Using PET-OMat-S in UPET 0.3.1, runs on SrIr2 (cubic Laves) are made at several values of strain along [111] under uniaxial stress until the density comes to 13.603 g/cm³, within 0.007 g/cm³. The accessible settings are limited to -3.6, -2.4, -1.2 and 0 %, and the answer is therefore confined to these values.

The series began at 0 %, with a result of 13.464 g/cm³. Since the value so far is too low and stretching a crystal usually lowers its density, the search continued with -1.2 %. This run gave 13.509 g/cm³. A straight line through the last two runs reaches the target at about -3.7 %. The nearest available setting, -3.6 %, gave 13.598 g/cm³. This result falls within the accepted tolerance around the target of 13.603 g/cm³. No further setting was tested.